# Lattice parameter a of InCu3PdBi (P-6m2) as a function of pressure

The pressure is sought at which the lattice parameter a of InCu3PdBi (P-6m2) comes to 4.59 Å, within 0.01 Å. The lattice parameter a is calculated with MACE-MPA-0 in MACE. Runs can be made only at 0, 2, 4 and 8 GPa.

The first run is at 2 GPa and gives 4.61 Å.

It is known that pressure usually shortens the lattice parameters. With the value too high, the search moves to 4 GPa, which gives 4.59 Å. The result lies within the tolerance around the target 4.59 Å. The search stops after two runs.